C (diamond): setting the lattice parameter a by share of C replaced by Si

The question is which share of C replaced by Si brings the lattice parameter a of C (diamond) to 5.132 Å, within 0.090 Å. Calculations with PET-MAD-S 1.6 in UPET answer it. The set of possible settings is limited to 0, 50, 87.5 and 100 %.

At 50 %, the first result is 4.358 Å. This undershoots the target. A second setting, 0 %, tests the direction. The result is 3.556 Å. Fitting a straight line to the last two points puts the target at about 98 %. The run at 100 %, the nearest option, gives 5.445 Å. A straight line through the last two runs reaches the target near 83 %. The nearest available setting is 87.5 %. It gives 5.166 Å. The value falls inside the tolerance. The search took four runs in all.